We want the density of SiGe (zinc blende) at 5.66 g/cm³, within 0.06 g/cm³. Calculations with LDA in CP2K tell us which share of Si replaced by Sn achieves this. Here the calculation accepts only a few settings, namely 0, 25, 50, 75 and 100 %.

At 50 %, our first run yields 5.12 g/cm³. Too low. With only one run we lack a direction, so we calculate at 75 % and find 5.52 g/cm³. We are moving toward the target, but too slowly. A run further on, at 100 %, gives 5.83 g/cm³. Settings 75 % and 100 % are neighbours, and their results bracket 5.66 g/cm³. Neither result is close enough. We report 75 % as the closest, at 5.52 g/cm³, and a linear interpolation puts the target near 86 %.

For reference, the table sets out all the runs so far, from first to last.

```
share replaced (%)  density (g/cm³)
50                             5.12
75                             5.52
100                            5.83
```